Which of 8 crystals that contain germanium has a minimum direct gap of 1.01 eV, within 0.10 eV? Candidates are calculated one after another with PBEsol+D3(BJ), run in GPAW 26.7.0. The geometries used here come from an earlier relaxation with HSE06.

Listed below is the mean atomic mass of each candidate, known beforehand.

| candidate | structure | mean atomic mass (u) |
|---|---|---|
| BaGeF6 | R-3m | 40.49 |
| GeSe2 | P4_12_12 | 76.86 |
| In2Ge2O7 | C2/m | 44.26 |
| GeTe2 | P4_12_12 | 109.28 |
| GeS2 | P4_12_12 | 45.58 |
| GeO2 | P4_12_12 | 34.88 |
| Zn2Cu4SiGeS8 | C2 | 46.38 |
| GePb3O4 | I4mm | 94.78 |

Among crystals that contain germanium, a higher mean atomic mass has mostly gone with a smaller minimum direct gap in earlier results. The choice is guided by this.

The search starts with GePb3O4, for which a minimum direct gap of 1.87 eV is obtained. The result is too high, so a crystal with a higher mean atomic mass is taken next: GeTe2, with 109.28 u. It gives 1.04 eV. The crystal sought has been found.